Calculations with optB88-vdW, carried out in VASP, are used to find the strain along [1-100] under uniaxial stress at which Mg4H2O5 (P-3m1) has a band gap of 4.46 eV, to within 0.01 eV. The crystal structures had previously been relaxed with PBE+D3(BJ). At settings other than 0, +0.5, +1 and +1.5 %, no runs could be done.

The search begins at 0 %, where the result is 4.52 eV. At the outermost setting the first result exceeds the target. The remaining candidates all lie on one side of it, so +1 % follows, with the result 4.46 eV. The result therefore agrees with the target of 4.46 eV within the tolerance, and no further run is needed.